At which biaxial strain in the (110) plane does the mean nearest-neighbour distance of YN (rock salt) reach 2.388 Å, within 0.002 Å? This is answered with PBEsol calculations in VASP. Only the following settings can be run: -1.6, -0.8, 0, +0.8 and +1.6 %.

Starting at +0.8 %, the value comes out as 2.433 Å. Current value: too high. Because stretching a crystal usually moves its atoms apart, the search moves toward 0 %. Result: 2.428 Å.

The direction was right but the step too small. A run at -0.8 % gives 2.408 Å. A straight line through the last two runs reaches the target at about -1.60 %. The nearest available setting is -1.6 %, which gives 2.389 Å. That is close enough to the target 2.388 Å, and the search ends after four runs.